The task is to find the pressure at which HfTi3Si2Ge2 (Pm) has a change in volume per atom of -2.1 %, within 0.2 %, using LDA in SIESTA 5.4.2. Calculations are available only at the following settings: 1.5, 3, 4.5 and 6 GPa.

The run at 4.5 GPa comes first and gives -2.7 %.
A second run is needed to find the direction, since the value is too low. At 6 GPa it gives -3.5 %.
The last two runs, joined by a straight line, meet the target at about 3.4 GPa. The run at 3 GPa, the nearest available, gives -1.8 %.
Between the adjacent settings 3 GPa and 4.5 GPa the result passes through -2.1 %, but neither setting gives a value within the tolerance. The best available choice is 3 GPa, at -1.8 %. The target would be reached at about 3.5 GPa on a straight line between the two results.

The runs appear in the table below in the order in which they were carried out.

```
pressure (GPa)	change in volume (%)
4.5	-2.7
6	-3.5
3	-1.8
```